Here is the question. At which share of Zn replaced by Mg does the mean nearest-neighbour distance of ZnCl2 (Pna2_1) reach 2.277 Å, within 0.002 Å? We answer it with r2SCAN calculations in VASP. Nothing between the listed points is computed. The available settings are 0, 25, 50, 75 and 100 %.

At 100 %, the first run gives 2.338 Å. With the extreme setting yielding an excessive value in the first run, the remaining candidates all lie on a single side. The subsequent calculation at 75 % returns 2.310 Å. A linear estimate from the last two points puts the target near 46 %. We run at 50 %, the closest available setting. That gives 2.284 Å. We moved toward the target but stopped short. The next run is at 0 %, further on. That gives 2.273 Å. The last two runs define a straight line. That line reaches the target around 18 %. So we go to 25 %, which gives 2.278 Å. That is close enough to the target. The search took five runs.

Below is the full list of runs. Each row is one run, in the order it was made.

```
share replaced (%)  mean nearest-neighbour distance (Å)
100                                               2.338
75                                                2.310
50                                                2.284
0                                                 2.273
25                                                2.278
```